# Locating the strain along [1-100] under uniaxial stress at which Si4Ge3Sn5 (P3m1) attains a target mean nearest-neighbour distance

This study identifies, by calculation, the strain along [1-100] under uniaxial stress required for the mean nearest-neighbour distance of Si4Ge3Sn5 (P3m1) to equal 2.5271 Å within 0.0010 Å. All runs use PET-OMat-S as implemented in UPET 0.3.1. Runs are available exclusively at -4.5, -3, -1.5 and 0 %, and no intermediate settings were examined.

Starting at 0 %, we obtain 2.5431 Å. The result to date is too high. It is established that stretching a crystal usually moves its atoms apart, so the search continues with −3 %, for which a value of 2.5302 Å is obtained. The last step went the right way but stopped short of the target, so −4.5 % is tried next, returning 2.5248 Å. The target of 2.5271 Å is bracketed by the neighbouring settings −4.5 % and −3 %, but both results lie outside the tolerance. The best available setting is −4.5 %, which gives 2.5248 Å, and a straight-line interpolation puts the target at approximately −3.9 %.